Using the unnamed code and LDA, we search for the isotropic strain at which BaTiO3 (cubic perovskite) reaches an energy above the undeformed crystal of 37 meV/atom within 3 meV/atom. Calculations are available only at the following settings: +0.6, +1.2, +2.4 and +3 %.

We begin at +3 % and obtain 54 meV/atom.

Physics tells us that the energy rises as the crystal is deformed further. With the current value too high, the search moves to +1.2 %, which gives 9 meV/atom.

The results at +1.2 % and +3 % bracket the target. At +2.4 %, in between, we obtain 36 meV/atom.

With this result inside the tolerance, the search ends after three runs.